On the strain along [0001] under uniaxial stress required for a given mean nearest-neighbour distance of SnGeSiC (R3m)

The question considered here is which strain along [0001] under uniaxial stress gives SnGeSiC (R3m) a mean nearest-neighbour distance of 2.066 Å, to within 0.001 Å. It is answered with LDA calculations carried out in CP2K. The set of settings at which calculations were possible is limited to -2, -1, 0, +1 and +2 %.

The first calculation, at 0 %, gives 2.071 Å. At this stage the result is too high. It is known that stretching a crystal usually moves its atoms apart, and the search therefore moves to -1 %. This setting gives 2.066 Å. With this result inside the tolerance, the search is complete after two runs.